So, for GeCl3 (R-3): which pressure brings its minimum direct gap to 4.925 eV, to within 0.010 eV? We'll work it out with HSE06+D3, using VASP. We can only run it at 0, 1, 2, 3 and 4 GPa, so those are the settings to pick from.

First try: 0 GPa, which gives 4.892 eV.

Here the first run already used the outermost setting and landed too low. With only one side left to try, we take 1 GPa, and the result is 4.952 eV. So the search ends without a match. The settings 0 GPa and 1 GPa sit next to each other and bracket 4.925 eV, yet both miss the tolerance. The best we have is 1 GPa with 4.952 eV, and interpolating linearly puts the target at roughly 0.5 GPa.